**Finding the pressure that gives GeSnTeS (P4/mmm) a set density**

GPAW calculations with PBEsol guide the search. The target is a density of 6.3 g/cm³ for GeSnTeS (P4/mmm), within 0.1 g/cm³. We vary the pressure. Our data set gives results at 0, 2, 4 and 6 GPa only.

The search starts at 0 GPa, with a result of 5.8 g/cm³. Physics points the way here: pressure raises the density. With the value too low, we pick 4 GPa. The result is 6.1 g/cm³. Fit a straight line to the last two points. It predicts the target at about 6.7 GPa. At 6 GPa, the nearest setting, we obtain 6.3 g/cm³. That is close enough to 6.3 g/cm³, and we stop here after three runs.